With PBE in VASP 6.6.1, 10 crystals that contain cobalt are calculated one at a time until a density within 0.100 g/cm³ of 8.149 g/cm³ is found.

The candidates with their known mean atomic mass are as follows.

| candidate | structure | mean atomic mass (u) |
|---|---|---|
| MnFeCo2 | Immm | 57.16 |
| Co2PdIrSi4 | Pm | 66.11 |
| CrCo2WO8 | P2 | 40.14 |
| Li6CoO4 | P4_2/nmc | 14.96 |
| Co3CuAg2 | P3m1 | 76.01 |
| Mn2Co4NiPdO8 | C2/m | 39.92 |
| Co2Cu2Ag | R3m | 70.57 |
| LiFe3Co3Si2Ge2 | R3m | 50.25 |
| Fe2CoNi2 | I4/mmm | 57.60 |
| Al4Co2NiCuRu4 | C2/m | 62.69 |

Within crystals that contain cobalt, the mean atomic mass and the density have so far tended to rise together, those with a higher mean atomic mass mostly having a higher density. This informs the selection.

The first candidate is Co2Cu2Ag, and its density comes out at 9.100 g/cm³. This is too high, so a crystal with a lower mean atomic mass is taken next: Fe2CoNi2, with 57.60 u. It gives 8.397 g/cm³. On a linear estimate the target corresponds to a mean atomic mass of about 53.02 u. Among those left, LiFe3Co3Si2Ge2 lies closest with 50.25 u. Its result is 6.894 g/cm³. The last two results, taken on a straight line, point to a mean atomic mass of about 56.39 u. The next candidate is therefore MnFeCo2 (57.16 u), giving 8.214 g/cm³. This crystal meets the target of 8.149 g/cm³, which concludes the search after four runs.